For Al2TeSe4 (I4/m), the strain along [110] under uniaxial stress giving a density of 4.451 g/cm³, within 0.005 g/cm³, was sought. The runs used r2SCAN in the unnamed plane-wave code. Runs were available for -3, -2, -1 and 0 %, and only for these.

At 0 %, the starting point, the result was 4.383 g/cm³. -2 % was run next and gave 4.452 g/cm³. It lay on the side indicated by physics, since stretching a crystal usually lowers its density and the value so far had been too low. Since this met the target within the tolerance, the search was complete after two runs. Interpolated between the runs, exactly 4.451 g/cm³ would have been reached at about -1.97 %.